I want to find the biaxial strain in the (0001) plane at which TiS2 (CdI2 type) has a Fermi velocity of 4.3 ×10⁵ m/s, within 0.1 ×10⁵ m/s. For this I use LDA in CP2K. Runs are possible at -2.4, -1.2, 0, +1.2 and +2.4 %, and at no other settings.

To start, I take +2.4 % and get 3.3 ×10⁵ m/s. My first run used a setting at one end of the range, and the value came out too low. That leaves settings on one side only, so I try +1.2 % next, which gives 3.6 ×10⁵ m/s. A straight line through the last two runs reaches the target at about -1.6 %. The nearest setting available is -1.2 %, which gives 4.3 ×10⁵ m/s. The result lies within the tolerance of the target, so I am done after three runs.